## Worked example: which strain along [001] under uniaxial stress yields the wanted density for SnPbTeS (Pmmn)

The density of SnPbTeS (Pmmn) depends on the strain along [001] under uniaxial stress. We look for the strain along [001] under uniaxial stress at which it equals 6.71 g/cm³, within 0.01 g/cm³. All runs use PBE in VASP. The calculations are limited to the settings -1.2, 0, +1.2 and +2.4 %.

Step 1: run at 0 %. The value is 6.75 g/cm³.

We have a value that is too high. It is known that stretching a crystal usually lowers its density. That points the search toward +2.4 %. With +2.4 % we obtain 6.67 g/cm³.

We draw a straight line through the last two results. It meets the target near +1.2 %. We run at +1.2 %, the closest setting, and get 6.71 g/cm³.

This is within the tolerance. The search ends here.